This part of the work searches over strain along [111] under uniaxial stress for Li2Te (antifluorite) until its mean nearest-neighbour distance matches 2.8263 Å to within 0.0005 Å, using PBE calculations in GPAW. The available settings are -1.2, 0, +1.2 and +2.4 %, and nothing in between can be run.

At +1.2 %, the starting point, the result is 2.8254 Å.

Our current value is too low, and stretching a crystal usually moves its atoms apart. That tells us which side to search, so the next setting was +2.4 %, giving 2.8266 Å.

At +2.4 % we get 2.8266 Å, close enough to 2.8263 Å, and the search ends after two runs.